I searched 12 crystals of space group Pmm2 that contain gallium for a maximum zone-centre phonon frequency without LO shift of 279 cm⁻¹ within 10 cm⁻¹. The maximum zone-centre phonon frequency without LO shift of each candidate was computed individually with MACE-MPA-0 in MACE 0.3.16. The search draws on the known mean atomic mass of each candidate, given in this table.

```json
[
  {"candidate": "Sc6AlGaN8", "mean atomic mass (u)": 29.9},
  {"candidate": "Al2GaBSb4", "mean atomic mass (u)": 77.7},
  {"candidate": "GaSbAsN", "mean atomic mass (u)": 70.1},
  {"candidate": "Ga4SbAs2P", "mean atomic mass (u)": 72.7},
  {"candidate": "ScTaAlGa", "mean atomic mass (u)": 80.7},
  {"candidate": "Ga2Cd3Pt3", "mean atomic mass (u)": 132.7},
  {"candidate": "AlGaIn2Sb4", "mean atomic mass (u)": 101.7},
  {"candidate": "Ga2In2Te3Se", "mean atomic mass (u)": 103.9},
  {"candidate": "Sc2GaAuGe2", "mean atomic mass (u)": 83.6},
  {"candidate": "Ga4As3P", "mean atomic mass (u)": 66.8},
  {"candidate": "CsGaSeO", "mean atomic mass (u)": 74.4},
  {"candidate": "GaBSbP", "mean atomic mass (u)": 58.3}
]
```

For crystals of space group Pmm2 that contain gallium, earlier results indicate that the maximum zone-centre phonon frequency without LO shift is mostly lower where the mean atomic mass is higher. I chose the candidates accordingly. A first calculation for GaBSbP gave 486 cm⁻¹. The value was too high. AlGaIn2Sb4 has a higher mean atomic mass (101.7 u) and gave 278 cm⁻¹. That places the crystal within the tolerance, and the search among the candidates ended there.